We determine, with PBEsol calculations in GPAW, the biaxial strain in the (111) plane that brings the volume per atom of ZnO (zinc blende) to 12.066 Å³ within 0.040 Å³. The available settings are limited to -1.5, 0, +1.5 and +3 %.

At 0 %, the first run yields 11.784 Å³. So far the value is too low. The next setting, +3 %, is chosen on the side indicated by the fact that stretching a crystal usually gives it more volume, and it gives 12.179 Å³. Drawing a straight line through the last two results gives about +2.1 % for the target. We use +1.5 %, the nearest available setting, and obtain 11.980 Å³. The results for +1.5 % and +3 %, two neighbouring settings, lie on either side of 12.066 Å³ and both miss the tolerance. The best available setting is +1.5 %, giving 11.980 Å³. By linear interpolation, the target corresponds to approximately +2.1 %.